To find the thickness of a film with (110) faces at which the band gap of BN (zinc blende) comes to 2.22 eV, give or take 0.04 eV, I did a series of PBE runs in CP2K 2026.2. Runs are possible at 3.8, 6.4, 9 and 11.5 Å and at no other settings.

The first run, at 11.5 Å, gives 2.51 eV.

The next run uses 6.4 Å and gives 2.21 eV. I chose it because the first run, made at the extreme setting, gave a result that was too high, so only settings on one side were left.

This lies within the tolerance, which ends the search after two runs.